For Sn3SeS2 (Immm) we search for the biaxial strain in the (100) plane that gives a density of 5.72 g/cm³ within 0.01 g/cm³. Each run is a PBEsol calculation in GPAW. The setup allows runs at -3, -2, -1 and 0 % and at nothing in between.

Our first setting is 0 %. It gives 5.65 g/cm³. The current result is too low. It helps to recall that stretching a crystal usually lowers its density. Following that, we moved to -1 %, with a result of 5.72 g/cm³. That is within the tolerance, so the search ends here.